We wanted to find the share of Ag replaced by Au at which AgAsO3 (C2/c) had a volume per atom of 19.17 Å³, give or take 0.30 Å³. For that we ran PBE in the unnamed code. Only the settings 0, 25, 50, 75 and 100 % are admissible for the calculations.

Our first try was at 100 %, which came out at 21.57 Å³. That first run, at the outermost setting, gave a value that was too high. Nothing lay past it, so we went the other way to 50 %, and the result was 19.29 Å³. So we had hit the target within the tolerance and stopped.